For W3MoS8 (Imm2), the question is which biaxial strain in the (010) plane yields a volume per atom of 18.046 Å³, within 0.040 Å³. The answer is sought through r2SCAN+rVV10 calculations performed with VASP 6.6.1. The runs were restricted to -3, -2, -1 and 0 %, and no other settings can be evaluated.

The search begins at -1 %, which gives 17.777 Å³. At this stage the result is too low. It is known that stretching a crystal usually gives it more volume. The search therefore moves to 0 %, where the value is 18.063 Å³. With this result inside the tolerance, the search stops.